Screening crystals of space group F-43m that contain oxygen by their minimum direct gap

Out of 12 crystals of space group F-43m that contain oxygen, we look for a crystal whose minimum direct gap comes to 2.64 eV, allowing 0.09 eV. Its minimum direct gap is computed candidate by candidate with r2SCAN+rVV10 in VASP 6.6.1. Before these calculations, the crystal structures had been relaxed with a different method, namely PBEsol.

We already have the mean atomic mass for all candidates, and it is listed below.

```json
[
  {"candidate": "CaLiHfNbO6", "mean atomic mass (u)": 41.44},
  {"candidate": "CaLiNbSnO6", "mean atomic mass (u)": 35.46},
  {"candidate": "BaSrHfTiO6", "mean atomic mass (u)": 54.73},
  {"candidate": "MgIn4CdO8", "mean atomic mass (u)": 51.71},
  {"candidate": "ZnGa4CdO8", "mean atomic mass (u)": 41.76},
  {"candidate": "ZnIn4CdO8", "mean atomic mass (u)": 54.65},
  {"candidate": "MgGa4CdO8", "mean atomic mass (u)": 38.83},
  {"candidate": "ZnAl4CdO8", "mean atomic mass (u)": 29.55},
  {"candidate": "MgSc4CdO8", "mean atomic mass (u)": 31.75},
  {"candidate": "MgAl4CdO8", "mean atomic mass (u)": 26.62},
  {"candidate": "Sc4ZnCdO8", "mean atomic mass (u)": 34.69},
  {"candidate": "CaLiNbPbO6", "mean atomic mass (u)": 44.31}
]
```

Since earlier results for crystals of space group F-43m that contain oxygen show that a higher mean atomic mass mostly goes with a smaller minimum direct gap, the mean atomic mass of each candidate serves as a guide in choosing which one to try. The search begins with MgIn4CdO8, which yields 2.04 eV. Being below the target, the result points toward a lower mean atomic mass, so we calculate ZnGa4CdO8 (41.76 u) and find 2.60 eV. This is within the tolerance around the target of 2.64 eV, so the crystal sought has been found.